Which of these 13 crystals of space group R3m comes to a band gap of 0.536 eV within 0.030 eV? Candidates are taken one at a time, with LDA+SOC calculations in GPAW. Before these calculations, all structures were relaxed with PBE+D3(BJ). Known values of mean atomic mass for all candidates:

| candidate | mean atomic mass (u) |
|---|---|
| MoSe2 | 84.6 |
| GaTe | 98.7 |
| Mg2SbI | 74.3 |
| MoTeS | 85.2 |
| Mg2AsI | 62.6 |
| GaSe | 74.3 |
| Al2TeSe | 65.1 |
| MoSeS | 69.0 |
| InSbTe2Se | 114.2 |
| Mg2PI | 51.6 |
| MoS2 | 53.4 |
| ReSeS | 99.1 |
| WS2 | 82.7 |

Earlier results for crystals of space group R3m show that those with a higher mean atomic mass mostly have a smaller band gap, which guides the choice here. The first candidate is MoS2, and its band gap comes out as 0.653 eV. That is too high, so a crystal with a higher mean atomic mass is next: Mg2AsI, whose mean atomic mass is 62.6 u. It gives 0.545 eV. This is the crystal we were looking for, so the search stops here.